Identification of a crystal of prescribed longitudinal speed of sound among crystals with the fluorite structure

For 8 crystals with the fluorite structure, the longitudinal speed of sound is computed one by one with PBE using Quantum ESPRESSO 7.5, until a value of 4.10 km/s within 0.05 km/s is found.

Known values of the mean atomic mass are given for all candidates in the following table.

| candidate | mean atomic mass (u) |
|---|---|
| CdF2 | 50.14 |
| BaF2 | 58.44 |
| BaBr2 | 99.05 |
| SrBr2 | 82.48 |
| BaCl2 | 69.41 |
| PbF2 | 81.73 |
| SrI2 | 113.81 |
| SrCl2 | 52.84 |

In earlier results for crystals with the fluorite structure, the mean atomic mass and the longitudinal speed of sound mostly change in opposite directions: a higher mean atomic mass is accompanied by a lower longitudinal speed of sound. The choice of candidates follows this trend. Starting with SrI2, the result is 2.67 km/s. Since the result is too low, a lower mean atomic mass is required. The candidate BaCl2 (69.41 u) gives 3.61 km/s. Too low a value calls for a lower mean atomic mass, and SrCl2, with 52.84 u, is calculated next, yielding 4.12 km/s. The crystal looked for is thus identified, its result matching the target of 4.10 km/s.